Search over thickness of a film with (11-20) faces for a target mean nearest-neighbour distance of B2PN (R3m)

At which thickness of a film with (11-20) faces does the mean nearest-neighbour distance of B2PN (R3m) reach 1.562 Å, within 0.003 Å? Calculations with LDA in Quantum ESPRESSO are used to find it. Calculations are limited to 5.8, 7.2, 8.6 and 10.1 Å.

Run 1, at 7.2 Å: 1.620 Å. The value is too high, and a single point gives no direction. A second run at 5.8 Å gives 1.563 Å. This matches the target within tolerance. Two runs in total.